Here we want to know what biaxial strain in the (001) plane brings the volume per atom of SiGeN2O (Cm) to 12.19 Å³, within a tolerance of 0.05 Å³. Each step is a calculation with LDA using Quantum ESPRESSO. Keep in mind that runs can only be done at the following settings: -1.5, 0, +1.5 and +3 %.

Starting at 0 %, the result is 12.56 Å³.

So far the value is too high. Since stretching a crystal usually gives it more volume, the next setting should lie on the side this points to, so we try −1.5 %. It gives 12.22 Å³. Here the result matches the target of 12.19 Å³ within the tolerance, and the search ends.